At which pressure does the mean nearest-neighbour distance of CaMoO3 (cubic perovskite) come to 2.131 Å, within 0.002 Å? We answer this with PBE calculations in VASP 6.6.1. The available settings are limited to 0, 3, 6 and 12 GPa.

The first run, at 0 GPa, gives 2.142 Å. It is known that pressure usually brings the atoms closer together. With the value too high, the next setting is 3 GPa, and it gives 2.131 Å. The target, 2.131 Å, is met within tolerance. Search complete.